# Screening of crystals that contain hafnium by band gap

We search 15 crystals that contain hafnium for a band gap of 0.88 eV, within 0.10 eV, calculating one candidate at a time with LDA in GPAW 26.7.0. The crystal structures were relaxed beforehand with PBEsol.

The mean atomic mass of each candidate is already known and is listed below.

```
candidate    structure  mean atomic mass (u)
Y2Hf2O7           C2/m                 58.80
HfSiSnO6            P2                 46.81
Hf6Ga2Fe         P-62m                140.69
HfN          rock salt                 96.25
HfSnSe4         I4_1/a                102.18
Hf2SeN2           Immm                 92.79
Y2HfNb            Pmm2                112.30
Sr2HfPbO6         Pmm2                 65.69
Hf3Ge3N8            R3                 61.82
Zr3Hf2Ga         P-6m2                116.73
Sr4Zr3HfO12       P4/m                 49.73
ZrHfO4            Pmmm                 55.62
Hf2AsP        P6_3/mmc                115.72
ZrHf3N4           Cmmm                 85.34
BaHfAl2O6         Imm2                 46.58
```

The choice is guided by earlier results for crystals that contain hafnium, in which a higher mean atomic mass mostly coincides with a smaller band gap.

A first calculation for Y2HfNb gives 0.00 eV. Below the target, the search moves to a lower mean atomic mass and takes HfN (96.25 u). This gives 0.00 eV. The value is too low, so we turn to ZrHf3N4, whose mean atomic mass is lower at 85.34 u. Its result is 0.00 eV. The result falls short of the target. The next candidate therefore has a lower mean atomic mass: Sr2HfPbO6 (65.69 u), which gives 0.95 eV. The crystal matches the target value 0.88 eV within the tolerance, which ends the search.